The question is which of 11 crystals of space group P6_3/m has a formation energy of -1.4015 eV/atom, within 0.0700 eV/atom. I calculate the formation energy with SevenNet-0 in SevenNet, one candidate at a time. The table below lists the mean atomic mass of each candidate, which is already known.

| candidate | mean atomic mass (u) |
|---|---|
| Si3N4 | 20.0 |
| SiAs2O7 | 29.0 |
| LaH3O3 | 27.1 |
| Ge3N4 | 39.1 |
| Si3Sb4 | 81.6 |
| Sr3CrN3 | 51.0 |
| Sn3N4 | 58.9 |
| Ge3As4 | 73.9 |
| SiSb2O7 | 38.4 |
| Nb3S4 | 58.1 |
| Ga3NO3 | 38.7 |

I let earlier results for crystals of space group P6_3/m guide the choice. In those, the formation energy is mostly higher where the mean atomic mass is higher.

For Sn3N4, the first candidate, the formation energy comes out at 0.2395 eV/atom. That is too high, so I take a crystal with a lower mean atomic mass next: LaH3O3, whose mean atomic mass is 27.1 u. It gives -1.9961 eV/atom. The linear estimate from the last two results points to a mean atomic mass of about 35.6 u. SiSb2O7 is nearest among those left, with 38.4 u, and comes out at -1.5317 eV/atom. From the last two results, a straight line gives about 41.6 u for the mean atomic mass. I take Ge3N4 (39.1 u), the nearest candidate left, and get -0.1158 eV/atom. Too high, so I move to a lower mean atomic mass. Ga3NO3 has 38.7 u and comes out at -1.4293 eV/atom. This meets the target -1.4015 eV/atom within the tolerance, and the search ends with this crystal.